Finding a desired mean nearest-neighbour distance among crystals of two elements

This search covers 10 crystals of two elements. We seek a mean nearest-neighbour distance of 2.869 Å within 0.030 Å. Each candidate is calculated in turn with r2SCAN in the unnamed code.

The mean atomic mass is known for every candidate. It is listed below.

| candidate | structure | mean atomic mass (u) |
|---|---|---|
| Ta2F | Fmmm | 127 |
| Y3Au4 | R-3 | 151 |
| Ti3Ru | Cmcm | 61 |
| CO2 | P3_121 | 15 |
| Nb3P | I-42m | 77 |
| CaS2 | I4/mmm | 35 |
| TaNb2 | I4/mmm | 122 |
| NbSi2 | Cmcm | 50 |
| NbCu | WC type | 78 |
| Ni3Sn | Fm-3m | 74 |

For crystals of two elements, mean atomic mass and mean nearest-neighbour distance mostly rise together in earlier results. A higher mean atomic mass therefore suggests a larger mean nearest-neighbour distance.

1. First, Ni3Sn: the mean nearest-neighbour distance is 2.539 Å.
2. Since this is too low, a crystal with a higher mean atomic mass is taken next: TaNb2, with a mean atomic mass of 122 u, which gives 2.852 Å.

The result for TaNb2 is 2.852 Å, within the tolerance. The search needed two runs.